Which of 10 crystals of three elements has a mean nearest-neighbour distance of 2.32 Å, within 0.04 Å? The mean nearest-neighbour distance is calculated with PET-MAD-S 1.6 in UPET, one candidate at a time. The candidates and their known mean atomic mass are as follows.

```
candidate         mean atomic mass (u)
ZnSn2H6 (I4/mmm)                    34
HfSi5N8 (Pm)                        31
LaPd3Se4 (Pm-3n)                    97
GaIn3Te4 (I422)                    116
Al4RhRu3 (Im-3m)                    64
HfMoS5 (I4mm)                       62
NbMo2N3 (P-3m1)                     54
NaNO2 (Imm2)                        17
ZrHfC2 (R-3m)                       73
CaLa2S4 (I-42d)                     64
```

Earlier results for crystals of three elements show that a higher mean atomic mass mostly comes with a larger mean nearest-neighbour distance. This trend guides the choice of candidates.

For CaLa2S4, the first candidate, the mean nearest-neighbour distance comes out as 2.87 Å.

This is above the target, so the next candidate has a lower mean atomic mass: ZnSn2H6, with a mean atomic mass of 34 u. It gives 2.03 Å.

A linear estimate based on the last two results points to a mean atomic mass of about 44 u, and NbMo2N3, the nearest remaining candidate at 54 u, yields 2.19 Å.

Since the value falls short of the target, a crystal with a higher mean atomic mass is chosen next. This is HfMoS5, at 62 u, which gives 2.29 Å.

The search ends here, since this crystal meets the target within the tolerance.